For In2CuAg (Pmm2), the question was at which pressure its density would equal 9.426 g/cm³, to within 0.070 g/cm³. Runs with r2SCAN in VASP 6.6.1 were made to answer it. The calculations were restricted to the settings 0, 4, 8 and 16 GPa, and no other values were accessible.

At 0 GPa, the first run gave 8.617 g/cm³. The result up to this point had been too low. As pressure raises the density, 4 GPa lay on the side that should correct this, and it gave 9.112 g/cm³. Drawing a straight line through the last two results placed the target near 6.5 GPa. The closest setting available was 8 GPa, and it gave 9.469 g/cm³. This met the target within the tolerance, which concluded the search.